Screening crystals of space group I4/mmm by elastic constant C11

Looking among 9 crystals of space group I4/mmm for an elastic constant C11 of 268.71 GPa within 8.00 GPa. Elastic constant C11 is calculated for one candidate at a time, with MACE-MPA-0 in MACE 0.3.16. Volume per atom for each candidate, from earlier calculations:

```
candidate  volume per atom (Å³)
Ti2NbN3                    10.0
NbAs2                      16.9
Ce2CuO4                    13.4
Y2NiO4                     12.1
Sr4Bi2O                    32.0
Ni3Cu4                     11.5
Ru2MoSi6                   13.2
Zn2AlCu5                   12.7
Ca5S4O                     21.8
```

Among crystals of space group I4/mmm, a larger volume per atom has mostly gone with a lower elastic constant C11 in earlier results. The choice follows this.

1. First candidate: Ce2CuO4, elastic constant C11 245.45 GPa.
2. The value lies below the target, and a candidate with a smaller volume per atom is taken: Y2NiO4 (12.1 Å³), which gives 314.55 GPa.
3. The result is too high, so Ru2MoSi6 follows, its volume per atom larger at 13.2 Å³. Result 266.47 GPa.

This is the crystal sought, found after three runs.